Adjusting thickness of a film with (11-20) faces to reach a given ionisation energy in ZnInAsSe (R3m)

This search finds the thickness of a film with (11-20) faces for which ZnInAsSe (R3m) reaches an ionisation energy of 5.532 eV, with a tolerance of 0.020 eV. Runs use r2SCAN+SOC in the unnamed code. Geometries come from an earlier relaxation with HSE06. Only the following settings are available for runs: 4.2, 8.3, 12.5 and 16.7 Å.

A first calculation at 12.5 Å yields 5.419 eV. The result falls short of the target. A second run at 4.2 Å, to find the direction, gives 5.644 eV. Next is 8.3 Å, between 4.2 Å and 12.5 Å, which bracket the target. It gives 5.520 eV. The target is met within the tolerance, which ends the search.

Below, the runs appear in the order in which they were made, with their results.

```
thickness (Å)  ionisation energy (eV)
12.5                            5.419
4.2                             5.644
8.3                             5.520
```